A target electron affinity among films that contain arsenic

Among 12 films that contain arsenic, we search for one with an electron affinity of 4.589 eV within 0.040 eV. Candidates are computed one by one using PBEsol in VASP. The table below lists the band gap of each candidate, known from earlier calculations.

```
candidate           crystal structure    film  band gap (eV)
Al2Ga4Sb3As3(010)                  Cm  18.8 Å          0.244
AlInAsP(11-20)                   P3m1   8.1 Å          1.438
Ga2In3As3P2(11-20)                R3m   4.1 Å          1.596
AlGa2As2N(100)                   Imm2   3.7 Å          0.374
Ga2AsP(110)                     I-42d   5.9 Å          0.204
Al5As3P2(010)                      Cm   7.9 Å          1.139
Al2GaAs3(100)                   I-4m2   4.0 Å          1.726
InAs(110)                 zinc blende  19.4 Å          0.335
In3As2P(010)                     Imm2  19.2 Å          0.501
ZnGeAsP(11-20)                    R3m   3.9 Å          1.113
AlGaAsN(11-20)                    R3m   7.1 Å          0.415
Ca2Si2As3Br3(010)                  Cm   4.1 Å          1.554
```

Guided by earlier results for films that contain arsenic, in which a larger band gap mostly accompanies a smaller electron affinity, the search picks candidates accordingly.

For ZnGeAsP(11-20), the first candidate, the calculated electron affinity is 4.355 eV. A smaller band gap is needed, and AlGaAsN(11-20) (0.415 eV) is calculated next, returning 4.571 eV. This crystal is the one sought, and the search ends after two runs.